We look for a density of 4.4 g/cm³, within 0.3 g/cm³, among 9 crystals that contain silver, calculating one candidate at a time with r2SCAN in GPAW.

Here are the candidates with their known mean atomic mass:

| candidate | structure | mean atomic mass (u) |
|---|---|---|
| AgAu2 | CdI2 type | 167.3 |
| Ag2SnBr6 | Fm-3m | 90.4 |
| Ti2Cr2CuAgS8 | Imm2 | 44.8 |
| InAg4Au2Sn | P3m1 | 132.4 |
| AgAu3Se2 | R-3m | 142.8 |
| ZnCuAgGeS4 | I-4 | 54.7 |
| LaAl3Ag2 | P6/mmm | 72.6 |
| Cd2Cu3AgGe2Te8 | C2 | 105.6 |
| InCuAgIr | Pmmm | 119.6 |

Earlier results for crystals that contain silver show that those with a higher mean atomic mass mostly have a higher density. We use this to guide the choice.

Starting with InAg4Au2Sn, we get a density of 11.4 g/cm³. The result is above the target, so we move to a lower mean atomic mass. The crystal LaAl3Ag2, at 72.6 u, gives 6.1 g/cm³. From the last two results, a linear estimate gives a mean atomic mass of about 53.4 u. We take ZnCuAgGeS4, the nearest remaining crystal at 54.7 u, and get 4.5 g/cm³. The answer is ZnCuAgGeS4, with 4.5 g/cm³.